Using GPAW 26.7.0 at the HSE06@PBE level, we searched for the pressure giving AlInAsP (Pmm2) a minimum direct gap of 1.99 eV, within 0.02 eV. The geometries used here come from an earlier relaxation with PBEsol. We can carry out calculations at 0, 1.5, 3 and 6 GPa, and at no other settings.

Starting at 6 GPa, we obtain 2.16 eV. Starting from an extreme setting gave a value above the target. That leaves only the settings on one side, and 1.5 GPa comes next, at 1.95 eV. The last two points, joined by a straight line, meet the target at about 2.4 GPa. We used 3 GPa, the nearest setting, which gives 2.07 eV. The target of 1.99 eV is bracketed by 1.5 GPa and 3 GPa, which sit next to each other among the settings. Neither result is within the tolerance. 1.5 GPa is the nearer, at 1.95 eV, and a straight line between the two reaches the target at about 2.0 GPa.